Which of 15 crystals that contain indium has an effective hole mass of 1.94 mₑ, within 0.03 mₑ? The effective hole mass is calculated for one candidate at a time. The calculations use PBEsol in GPAW 26.7.0. Each candidate's minimum direct gap comes from an earlier calculation. The table gathers these values.

| candidate | minimum direct gap (eV) |
|---|---|
| Ga3In5Se8 (C2) | 0.589 |
| Na5InS4 (P2_1/m) | 1.973 |
| In2B3N5 (C2) | 2.435 |
| In2HgTe4 (I-4) | 0.515 |
| In2SnF6 (Fm-3m) | 3.054 |
| Al4InSb5 (Cm) | 1.072 |
| NaInTe2 (I4/mcm) | 0.709 |
| BaInAs (P3m1) | 0.766 |
| AlIn3AsP3 (Aem2) | 0.846 |
| In2CdSe4 (I-4) | 0.855 |
| LiInSe2 (I-42d) | 1.602 |
| Al2InAs3 (Imm2) | 1.039 |
| Al2In2BAs5 (Cm) | 0.350 |
| In2CdTe4 (I-4) | 0.802 |
| YScIn2N4 (Cm) | 1.321 |

The choice is guided by earlier results. In crystals that contain indium, the minimum direct gap and the effective hole mass mostly rise together. A larger minimum direct gap points to a larger effective hole mass.

The first calculation is for YScIn2N4. It gives an effective hole mass of 0.56 mₑ.

The value is too low. The next crystal, In2SnF6, has a larger minimum direct gap: 3.054 eV. It gives 1.93 mₑ.

The value lies within the tolerance. The crystal we wanted has been found.